## Determination of the strain along [0001] under uniaxial stress that gives BaSr2O3 (P-3m1) a prescribed volume per atom

For BaSr2O3 (P-3m1), the strain along [0001] under uniaxial stress is sought at which the volume per atom equals 18.03 Å³, within 0.01 Å³. Calculations with PBEsol, carried out in VASP 6.6.1, provide the answer. The available settings are restricted to -3, -2, -1 and 0 %, and no intermediate values can be computed.

The search begins at 0 %, where the value obtained is 18.11 Å³.
The value obtained so far is too high. Since stretching a crystal usually gives it more volume, the next run is made at -2 %, which gives 17.95 Å³.
According to a straight line through the last two points, the target lies at about -1.0 %. Of the available settings, -1 % is nearest. It yields 18.03 Å³.
The result is thus close enough to the target, and the search is complete after three runs.